At which strain along [001] under uniaxial stress does the uniaxial stress of Si3Ge2SnC2 (Cm) come to 3.48 GPa, within 0.40 GPa? Calculations with PBEsol in GPAW give the answer. Results can be looked up for the settings -2, -1, +1 and +2 %, but not for any intermediate setting.

The first run, at +1 %, gives 1.69 GPa. At this point the result is too low. It is known that more stretching needs more tensile stress. The search therefore continues with +2 %, and the value becomes 3.30 GPa. That is close enough to the target of 3.48 GPa, and the search ends after two runs.